The goal is a mean nearest-neighbour distance of 1.803 Å for Al2O3 (C2/m), within 0.004 Å, by adjusting the share of Al replaced by Ga. The runs below were done with MACE-MPA-0 in MACE. Of all the settings one might want, only 0, 25, 50, 75 and 100 % can actually be computed.

Starting at 100 %, the calculation gives 1.886 Å. The first run used a setting at one end of the range, and its value came out too high. That leaves only the settings on one side, so the next run uses 75 %. It gives 1.874 Å. The result moved toward the target but did not reach it. A run further along, at 50 %, gives 1.863 Å.

The last step went the right way but not far enough, so the next run is at 25 %, further on. It gives 1.831 Å. A straight line through the last two runs reaches the target at about 3 %. The nearest available setting is 0 %, which gives 1.804 Å. That counts as a match for the target, and the search is finished after five runs.